Calculations with HSE06+BSE, performed in VASP for one candidate at a time, are used to find which of 8 crystals that contain selenium has an energy of the first bright exciton of 2.57 eV to within 0.04 eV. Structural relaxation was carried out beforehand with a different method, HSE06+D3. For all candidates, the mean atomic mass is available in advance, as shown below.

| candidate | mean atomic mass (u) |
|---|---|
| SeC (Pnma) | 45.49 |
| SeCO (R3m) | 35.66 |
| H4SeCN2 (P2_12_12) | 15.38 |
| Se2C (P4_2/mnm) | 56.65 |
| H3SeC4 (P2_1/c) | 16.25 |
| H4SeCN2 (Pnma) | 15.38 |
| Se2C (rutile) | 56.65 |
| H4SeCN2 (P-42_1m) | 15.38 |

The choice of candidates is guided by earlier results for crystals that contain selenium, in which a higher mean atomic mass mostly accompanies a lower energy of the first bright exciton. Starting with SeCO, one obtains an energy of the first bright exciton of 4.03 eV. As the result exceeds the target, the next candidate should have a higher mean atomic mass. Se2C (P4_2/mnm), at 56.65 u, is chosen and yields 2.59 eV. Accordingly, this is the crystal sought, and the search is concluded.